We search 11 crystals of space group Pmm2 that contain carbon for a Young's modulus of 533.02 GPa, within 20.00 GPa. Each candidate is calculated in turn with PET-MAD-S 1.6 in UPET.

The table below lists the formation energy of each candidate from earlier calculations.

```
candidate     formation energy (eV/atom)
Ti2ZnCdSe2C2                     −0.3014
ZrWC2                            −0.2538
Pb5C3                             1.2539
TiWCN                            −0.7579
HfSi3Ge2C2                        0.1379
TiZnSeC                          −0.3508
VWC2                             −0.3000
WMoSiC                            0.0104
CdGeCS                            0.2196
VWSiC                            −0.1080
NbW3C2N2                         −0.4713
```

The choice is guided by earlier results for crystals of space group Pmm2 that contain carbon. In these, the Young's modulus is mostly lower where the formation energy is higher.

The search begins with Ti2ZnCdSe2C2. The calculated Young's modulus is 67.14 GPa.

The value is below the target, so we pick a lower formation energy. TiWCN has −0.7579 eV/atom and gives 526.60 GPa.

This meets the target. TiWCN gives 526.60 GPa. The search took two runs.